# Target volume per atom for Zr2Hf3N5 (R-3m): search over biaxial strain in the (0001) plane

For Zr2Hf3N5 (R-3m), the biaxial strain in the (0001) plane is varied until the volume per atom comes to 11.723 Å³ within 0.010 Å³. Runs use VASP 6.6.1 with PBE. Only the settings -1.5, -1, -0.5 and 0 % are available for runs.

Run 1 at 0 %: 11.861 Å³.

So far the value is too high. Given that stretching a crystal usually gives it more volume, -0.5 % is run next and produces 11.794 Å³.

The last two runs give a linear estimate of about -1.03 %, so the next run is at -1 %, the nearest available setting. It gives 11.726 Å³.

The tolerance is met, which completes the search after three runs.